The task is to find the strain along a shortest lattice vector under uniaxial stress that gives ZrHf2Se2S4 (single layer) an ionisation energy of 6.397 eV within 0.006 eV. Each run is an r2SCAN calculation in VASP. Runs are restricted to the following settings: 0, +0.8, +1.6 and +3.2 %.

The first run, at +1.6 %, gives 6.452 eV. The result lies above the target, so a second point is needed to find the direction. At 0 % the value is 6.340 eV.

A linear estimate from the last two points puts the target near +0.81 %. The closest setting that can be run is +0.8 %, and it gives 6.398 eV. That meets the target within the tolerance, and the search ends there.

All runs mentioned so far are collected below in the order they were run.

```
strain (%)  ionisation energy (eV)
1.6                          6.452
0                            6.340
0.8                          6.398
```